We look for a band gap of 2.687 eV, within 0.100 eV, among 11 crystals that contain gallium. One crystal is calculated at a time. The method is AM05, and the program is Quantum ESPRESSO 7.5. Before these calculations, all structures had been relaxed with PBEsol.

The mean atomic masses of all candidates are known in advance. They are shown below.

| candidate | structure | mean atomic mass (u) |
|---|---|---|
| Sc2GaInO6 | R3 | 37.04 |
| GaP | wurtzite | 50.35 |
| Al2Ga2InAs5 | R3m | 68.28 |
| Ga3InN4 | Cm | 47.50 |
| ScGaInN3 | Pc | 45.25 |
| GaInB2N4 | P2/m | 32.77 |
| GaFe2Ru | Heusler | 70.62 |
| GaInSbP | Pmm2 | 84.32 |
| Cs2GaAuCl6 | Fm-3m | 74.52 |
| GaSb | wurtzite | 95.74 |
| AlGa4P5 | R3m | 46.07 |

The choice of candidate relies on earlier results for crystals that contain gallium. In those results, the band gap is mostly smaller where the mean atomic mass is higher.

For GaInSbP, the first candidate, the band gap is 0.000 eV. The value falls short of the target. The search moves to a lower mean atomic mass. Sc2GaInO6 has 37.04 u and gives 3.268 eV. The last two results, joined by a straight line, suggest a mean atomic mass of about 45.45 u. ScGaInN3 is nearest among those left, at 45.25 u. It gives 1.296 eV. The search stops with no crystal found. To fit, a crystal would need a mean atomic mass of at least 37.04 u and at most 45.25 u. This follows from the results of three runs and from the rule used to pick candidates. No remaining candidate has such a mean atomic mass. The nearest value came from Sc2GaInO6, which has 3.268 eV.